Which of 12 films that contain palladium attains a maximum atomic spin moment of 0.929 μB, within a tolerance of 0.090 μB? Candidates are calculated in turn, at the PBEsol level in VASP.

From earlier work, the density of states near the Fermi level is available for each of the candidates, and is collected in the following table.

| candidate | crystal structure | film | DOS within 0.2 eV of the Fermi level (states/eV per atom) |
|---|---|---|---|
| FePd(10-10) | NiAs type | 6.9 Å | 0.841 |
| Co4CuPd(110) | – | 7 Å, Cu at the surface | 0.946 |
| Ni3AuPd2(100) | – | 13 Å, Au at the surface | 1.450 |
| InNi3Pd(100) | – | 7 Å, In at the surface | 1.407 |
| Co2PdRh(001) | – | 9 Å, Rh at the surface | 1.280 |
| InCo3Ni3Pd2(11-20) | – | 8 Å, In at the surface | 1.255 |
| CrPdSbP(10-10) | – | 7 Å, P at the surface | 0.590 |
| Ni4Pd(10-11) | R-3m | 8.8 Å | 1.621 |
| Ni3Pd2Pt(100) | – | 13 Å, Pt at the surface | 1.704 |
| MnCoNiPd(110) | Pmm2 | 4.2 Å | 1.111 |
| NiPd(110) | P4/mmm | 3.8 Å | 1.670 |
| CoNiPdPt(110) | P4mm | 3.8 Å | 1.564 |

Among films that contain palladium, a higher density of states near the Fermi level has generally gone together with a smaller maximum atomic spin moment in earlier results. The search makes use of this.

First in line is CoNiPdPt(110), with a calculated maximum atomic spin moment of 2.027 μB.

The next candidate, NiPd(110), has a higher density of states near the Fermi level, namely 1.670 states/eV per atom, since the last result was too high. Its value is 0.887 μB.

After two runs, NiPd(110) is found to meet the target of 0.929 μB, with 0.887 μB.